# Search among single layers for a given in-plane Young's modulus

Among 14 single layers, a crystal with an in-plane Young's modulus of 58.9 N/m is sought, within a tolerance of 5.0 N/m. Each candidate is calculated in turn, with MACE-MPA-0 in MACE 0.3.16. From previous calculations, the following values of the mean nearest-neighbour distance are known for the candidates.

```
candidate  mean nearest-neighbour distance (Å)
CaO                                       2.35
HfSnS4                                    2.57
WSe2                                      2.55
NbWSe4                                    2.58
Tl2Se                                     3.07
NbMoTe4                                   2.77
ZnCl2                                     2.51
Ga2SeS                                    2.43
SnS2                                      2.60
NbO2                                      2.11
Ga3InSe4                                  2.53
ScSnSbSe4                                 2.81
ZrSnTe4                                   2.94
NbSeS                                     2.53
```

Among single layers, a larger mean nearest-neighbour distance has in earlier results mostly gone with a lower in-plane Young's modulus, and the selection is made accordingly.

1. Starting with NbMoTe4, the result was 66.2 N/m.
2. The result exceeds the target. The next candidate is therefore ScSnSbSe4, whose mean nearest-neighbour distance is larger at 2.81 Å. Its result was 60.6 N/m.

This identifies the crystal in question, and no further candidates were examined.